For BN (P6_3/mmc), which strain along [1-100] under uniaxial stress brings the volume per atom to 8.84 Å³, within 0.01 Å³? We calculate it with rev-vdW-DF2, using VASP 6.6.1. Any run has to use one of -3.6, -2.4, -1.2 and 0 %. Settings in between are not available.

At 0 % the result is 8.93 Å³. So far the result is too high. The physics helps here: stretching a crystal usually gives it more volume. Following that, we run -2.4 % and obtain 8.75 Å³. From the last two runs, a straight line gives about -1.2 %. Closest available is -1.2 %, which gives 8.84 Å³. 8.84 Å³ at -1.2 % is close enough to 8.84 Å³, reached after three runs.